The density of WMo7N8 (P3m1) should come to 10.06 g/cm³, within 0.01 g/cm³. The question is which biaxial strain in the (0001) plane achieves this. Runs with r2SCAN in the unnamed plane-wave code are used to find out. The search is limited to -0.5, 0, +0.5 and +1 %. Runs cannot be made at any other setting.

The search starts at +0.5 %. The result is 9.92 g/cm³. The value so far is too low. It is known that stretching a crystal usually lowers its density. The next setting is therefore 0 %. It gives 9.99 g/cm³. The last two runs define a straight line. It meets the target near -0.50 %. The run is made at -0.5 %, the nearest setting, and gives 10.06 g/cm³. The result meets the target of 10.06 g/cm³ within the tolerance. The search stops after three runs.

This table repeats each run described above. The rows keep the original order.

```
strain (%)  density (g/cm³)
0.5                    9.92
0                      9.99
-0.5                  10.06
```